## Screening of crystals of three elements for a target band gap

Target: a band gap of 1.838 eV, within 0.100 eV, among 11 crystals of three elements. Each candidate is calculated in turn with WC in GPAW 26.7.0. The geometries used here come from an earlier relaxation with PBE. For guidance, the already known mean atomic mass of every candidate is tabulated below.

```
candidate,structure,mean atomic mass (u)
Ga3PO7,R3m,32.0
InAlSb2,R-3m,96.3
GaAsO4,P3_121,34.8
Mn2AlGa,Pmmm,51.6
TiTaIr4,F-43m,166.3
SrTiO3,I4/mcm,36.7
AlIn2N3,I-4m2,49.8
HgAs2O6,P-31m,49.6
Zn2SeS,P3m1,60.4
Al2GaP3,Cmc2_1,36.1
LaCuO2,R-3m,58.6
```

Earlier results for crystals of three elements show that those with a higher mean atomic mass mostly have a smaller band gap. This was used to guide the choice. First candidate: AlIn2N3. Result: 0.353 eV. The value lies below the target. A lower mean atomic mass is therefore sought, and GaAsO4, at 34.8 u, gives 2.985 eV. A straight line through the last two results puts the target at a mean atomic mass of about 41.3 u. Of those left, SrTiO3 comes nearest (36.7 u) and gives 1.869 eV. The target of 1.838 eV is met by this crystal. The search is complete after three runs.